Finding the biaxial strain in the (001) plane that gives SiGe3O8 (Immm) a target density

The task is to find the biaxial strain in the (001) plane at which SiGe3O8 (Immm) has a density of 5.789 g/cm³, to within 0.020 g/cm³. The density is calculated with rigid-ion Morse in LAMMPS 22 Jul 2025. Only the settings -3, -1.5, 0, +1.5 and +3 % are available for the runs, so the answer has to be one of these.

We start at 0 %. The result is 5.657 g/cm³. It is known that stretching a crystal usually lowers its density. Since the value so far is too low, this points the search toward −3 %, and that setting gives 5.904 g/cm³. A linear estimate based on the last two runs gives about −1.6 %. Running at the nearest setting, −1.5 %, yields 5.779 g/cm³. The search is therefore complete after three runs, with the result within the tolerance.

For reference, all runs from this solution are collected here in the order they were carried out.

```
strain (%)  density (g/cm³)
0                     5.657
−3                    5.904
−1.5                  5.779
```